### Biaxial strain in the (11-20) plane as a control of the mean nearest-neighbour distance in HgZnTe2 (R3m)

At which biaxial strain in the (11-20) plane does the mean nearest-neighbour distance of HgZnTe2 (R3m) come to 2.7193 Å, within 0.0020 Å? We answer this with PET-OMat-S+D3(BJ) calculations in UPET 0.3.1. Calculations are available only at -1, 0, +1 and +2 %.

At +2 %, the first calculation yields 2.7305 Å. The value so far is too high. Since stretching a crystal usually moves its atoms apart, the next run used 0 %, which gave 2.7076 Å. A straight line through the two most recent points meets the target near +1.0 %. The run at +1 %, the nearest possible setting, yields 2.7188 Å. This value falls within the tolerance, and no further runs are needed.